For 9 crystals that contain zinc, the c-axis product of resistivity and mean free path is not yet known. The crystal that reaches 8.70 ×10⁻¹⁶ Ω m², within 0.30 ×10⁻¹⁶ Ω m², is located by calculating the candidates successively with PBEsol in the unnamed code. Earlier calculations provide the Fermi velocity for every candidate. These values are given in the following table.

\begin{tabular}{lrr}
\hline
candidate & structure & mean Fermi velocity (×10⁵ m/s) \\
\hline
BaZn2Ni & R3m & 4.57 \\
MgZn2Cu & P4/mmm & 10.95 \\
Zn3Pt & P-6m2 & 7.54 \\
Zn3Ni & P4/mmm & 6.60 \\
ZnPt & P4/mmm & 11.41 \\
Zn2CuAg & P4/mmm & 12.11 \\
LaZnAl & P-6m2 & 3.12 \\
Sc2ZnGa & P4/mmm & 3.42 \\
ZnPt & WC type & 7.12 \\
\hline
\end{tabular}

The selection is guided by a trend found earlier for crystals that contain zinc: those with a higher Fermi velocity tend to have a smaller c-axis product of resistivity and mean free path.

For MgZn2Cu, the first candidate, the calculation yields 10.40 ×10⁻¹⁶ Ω m². This is too high, so a crystal with a higher Fermi velocity is taken next: Zn2CuAg, whose Fermi velocity is 12.11 ×10⁵ m/s. It gives 8.88 ×10⁻¹⁶ Ω m². Since this result is within the tolerance, the crystal in question is the one looked for.